## Setting biaxial strain in the (001) plane so that LiF (rock salt) has the wanted volume per atom

Question: at which biaxial strain in the (001) plane does the volume per atom of LiF (rock salt) reach 8.117 Å³, within 0.008 Å³? Answered with PET-OMAD-S calculations in UPET 0.3.1. The available settings are -0.5, 0, +0.5 and +1 %, and no runs can be made at other values.

The first run, at −0.5 %, gives 7.967 Å³. The value so far is too low. Since stretching a crystal usually gives it more volume, the next setting is 0 %, which gives 8.015 Å³. From a linear estimate, the target lies at about +1.06 %. Running the nearest setting, +1 %: 8.117 Å³. This meets the target within the tolerance, and no further runs are needed.